LDA calculations with SIESTA locate the share of O replaced by S giving Mg2ZnCdO4 (Pm) a density of 4.595 g/cm³ (tolerance 0.080 g/cm³). Calculations are available only at 0, 25, 50, 75 and 100 %.

The run at 50 % returns 4.060 g/cm³. The result lies below the target. To find the direction, we calculate at 75 % and obtain 3.653 g/cm³.

Linear estimation puts the target at about 17 %. The nearest setting available is 25 %, giving 4.383 g/cm³. The linear estimate is about 10 %. Its nearest available setting, 0 %, returns 4.796 g/cm³. No available setting reaches the target of 4.595 g/cm³ within tolerance. The results for the neighbours 0 % and 25 % lie on either side, with 0 % closest at 4.796 g/cm³. A straight line between them meets the target at about 12 %.